How the biaxial strain in the (0001) plane was adjusted to set the density of WMo2Te2Se2S2 (P3m1)

We searched for the biaxial strain in the (0001) plane at which WMo2Te2Se2S2 (P3m1) had a density of 7.182 g/cm³, allowing a deviation of 0.020 g/cm³. All runs used rVV10 in VASP. We could only run calculations at -3, -2, -1 and 0 %, so we limited the search to these settings.

We started at 0 % and got 6.972 g/cm³. At this point the value was too low. We knew that stretching a crystal usually lowers its density, so we chose −2 % as the next setting, on the side that this pointed to. It gave 7.193 g/cm³. This was within the tolerance, so the search stopped here. Interpolating between the runs, we estimated that exactly 7.182 g/cm³ would be reached at about −1.90 %.